For Ti3Bi4O12 (C2/m), the task is to tune the biaxial strain in the (001) plane until the minimum direct gap is 2.186 eV, within 0.008 eV. Each setting is calculated with LDA in CP2K 2026.2. Before these calculations, the structures had already been relaxed with PBE. The setup allows runs at -0.8, 0, +0.8 and +1.6 % only, and nothing in between.

The search begins at +0.8 %, with a result of 2.241 eV. The value is above the target. With only one point we cannot yet see the direction, so the next run was at 0 %, giving 2.188 eV. That result falls inside the tolerance, and the search ends after two runs.